## Search for the biaxial strain in the (0001) plane that gives AlGaSbAs (R3m) the wanted in-plane stress

For AlGaSbAs (R3m), the biaxial strain in the (0001) plane was sought at which the calculated in-plane stress equals −4.54 GPa within 0.40 GPa. All runs used PET-MAD-S 1.6 in UPET. Runs are restricted to -3, -1.5, +1.5 and +3 %.

Starting at +3 %, the calculation yields 3.62 GPa. So far the result is too high, and more stretching needs more tensile stress. The search therefore moves to +1.5 %, where the value is 1.89 GPa.

Joining the last two runs by a straight line gives an estimate of about −4.1 %, and the closest setting that can be used, −3 %, gives −4.33 GPa. The result meets the target of −4.54 GPa within the tolerance, which ends the search.